## Pressure needed for a chosen mean nearest-neighbour distance in BaTi2PbO6 (Amm2)

I want the pressure at which the mean nearest-neighbour distance of BaTi2PbO6 (Amm2) reaches 2.036 Å, within 0.003 Å. I calculate it with PET-MAD-S 1.6 in UPET. Runs are possible at 0, 5, 10 and 20 GPa only.

I start at 0 GPa. It gives 2.016 Å. Since the first run sat at an extreme setting and gave too low a value, only one direction is left to search. The next run used 5 GPa. It gave 2.026 Å.

The last two points, joined by a straight line, put the target near 10.0 GPa. Closest available: 10 GPa. It gives 2.034 Å. That is within the tolerance, so I stop here.